The target is a density of 9.342 g/cm³ for ThGa2 (I4_1/amd), with a tolerance of 0.020 g/cm³. The setting to be varied is the biaxial strain in the (001) plane. All runs use PBEsol in the unnamed plane-wave code. Only the settings -0.8, 0, +0.8 and +1.6 % can be computed. Values between them are not available.

The search starts at 0 %, which gives 9.537 g/cm³. The current value is too high. We recall that stretching a crystal usually lowers its density. This points to +0.8 % as the next setting, and the calculation gives 9.437 g/cm³. Drawing a straight line through the last two points, we expect the target near +1.56 %. The run at +1.6 %, the nearest setting, gives 9.339 g/cm³. The target of 9.342 g/cm³ is thus met. The search required three runs.